The aim is to find, among 11 crystals that contain iridium, a crystal whose maximum zone-centre phonon frequency without LO shift is 791 cm⁻¹ within 8 cm⁻¹. Each candidate is calculated in turn with LDA in VASP 6.6.1.

Earlier calculations provide the mean nearest-neighbour distance for every candidate. The following table collects these values.

<table>
<tr><th>candidate</th><th>structure</th><th>mean nearest-neighbour distance (Å)</th></tr>
<tr><td>IrRu</td><td>P4/mmm</td><td>2.67</td></tr>
<tr><td>Al2CoIr</td><td>Heusler</td><td>2.51</td></tr>
<tr><td>MgZrTlIr</td><td>F-43m</td><td>2.84</td></tr>
<tr><td>Hf2AgIrSn2</td><td>R3m</td><td>2.68</td></tr>
<tr><td>TaCo2Ir</td><td>P4/mmm</td><td>2.59</td></tr>
<tr><td>LiGa2Ir</td><td>Heusler</td><td>2.58</td></tr>
<tr><td>IrSbS</td><td>Pmn2_1</td><td>2.44</td></tr>
<tr><td>RhIr3O8</td><td>Cmmm</td><td>1.94</td></tr>
<tr><td>TiCo2Ir</td><td>P4/mmm</td><td>2.55</td></tr>
<tr><td>MgZrAlIr</td><td>F-43m</td><td>2.75</td></tr>
<tr><td>NbCo2Ir</td><td>P4/mmm</td><td>2.59</td></tr>
</table>

Among crystals that contain iridium, a larger mean nearest-neighbour distance mostly goes with a lower maximum zone-centre phonon frequency without LO shift. This is known from earlier results. We use it to choose the next candidate.

The first candidate is Hf2AgIrSn2, with a maximum zone-centre phonon frequency without LO shift of 192 cm⁻¹. The value lies below the target. The next choice is RhIr3O8, with a smaller mean nearest-neighbour distance of 1.94 Å. It gives 792 cm⁻¹. The search ends with RhIr3O8, whose value of 792 cm⁻¹ meets the target. This required two runs.